**MgZnSeS (P3m1): finding the pressure that gives a wanted minimum direct gap**

We looked for the pressure at which the minimum direct gap of MgZnSeS (P3m1) comes to 2.162 eV, allowing a tolerance of 0.020 eV. Each run used PBEsol+U in VASP. Structures were relaxed with r2SCAN first, and the properties were then calculated on those fixed structures with a different method. Calculations are available only at the following settings: 0, 1.5, 3 and 6 GPa.

The first run, at 0 GPa, gives 2.079 eV. The first run sat at one end of the available settings and its value came out too low. That leaves only the settings on one side, so the next run uses 1.5 GPa, which gives 2.175 eV. The search is finished: the result lies within the tolerance, reached in two runs. Interpolation between the runs gives about 1.30 GPa as the setting for exactly 2.162 eV.